## Finding a crystal with a chosen density among crystals that contain oxygen

In this example we had 11 crystals that contain oxygen and wanted to find one with a density of 5.37 g/cm³, within 0.10 g/cm³. We calculated the density with CHGNet 0.3.0+D3(BJ) in the chgnet package, one candidate at a time.

Before starting, we collected the known mean atomic mass of each candidate in a table.

```
candidate   structure  mean atomic mass (u)
In2O3            R-3c                 55.53
Zr2TiPb3O9         Cm                 66.39
AlInO3           Imma                 37.96
Sr2TiSnO6        I4/m                 43.78
ZrMoO5             Pm                 38.17
Ta2O5          I4/mmm                 63.13
Bi2S2O         P4/nmm                 99.62
Ce2CdHgO6         R32                 68.92
YClO           P4/nmm                 46.79
GeSnO4           Cmmm                 42.56
GeO2         I4_1/amd                 34.88
```

Our choice was guided by earlier results for crystals that contain oxygen. In those, a higher mean atomic mass had mostly come with a higher density. We started with Bi2S2O. Its density was 7.90 g/cm³. This was too high, so next we chose a crystal with a lower mean atomic mass: Ta2O5, whose mean atomic mass is 63.13 u. It gave 5.52 g/cm³. A straight line through the last two results gave about 60.83 u for the mean atomic mass we needed. The closest candidate still available was In2O3, at 55.53 u, and it gave 7.11 g/cm³. Against the rule of thumb, In2O3 took us further from the target. This showed that the mean atomic mass alone did not decide the result, and the search went on. Since the value was too high, the next candidate needed a lower mean atomic mass. We took GeO2 (34.88 u), which gave 5.44 g/cm³. The value lay within the tolerance, so this crystal was the one, and the search was complete after four runs.